**Screening crystals of space group P3m1 that contain sulfur by formation energy**

Using Quantum ESPRESSO with LDA, candidates from 11 crystals of space group P3m1 that contain sulfur are calculated one by one until the formation energy matches −1.483 eV/atom within 0.070 eV/atom. Each candidate's mean atomic mass is given below. It does not need to be calculated:

| candidate | mean atomic mass (u) |
|---|---|
| Zn6Te2SeS3 | 68.6 |
| Zn2HgS3 | 71.3 |
| Hg8Te4Se3S | 149.0 |
| Cd2SeS | 84.0 |
| HfSeS | 96.5 |
| BaHfS3 | 82.4 |
| CaHfS3 | 62.9 |
| Pt2TeSeS2 | 110.1 |
| SnSeS | 76.6 |
| SrHfS3 | 72.5 |
| ZrSeS | 67.4 |

Among crystals of space group P3m1 that contain sulfur, earlier results show that a higher mean atomic mass mostly goes with a higher formation energy. We use this to choose the next candidate.

1. The first candidate is SrHfS3, with a formation energy of −1.777 eV/atom.
2. With the value below the target, BaHfS3 is chosen for its higher mean atomic mass of 82.4 u. It yields −1.744 eV/atom.
3. Too low. A higher mean atomic mass is needed, so HfSeS (96.5 u) is next, giving −1.522 eV/atom.

This crystal matches the target of −1.483 eV/atom within the tolerance, so it is the one we were looking for.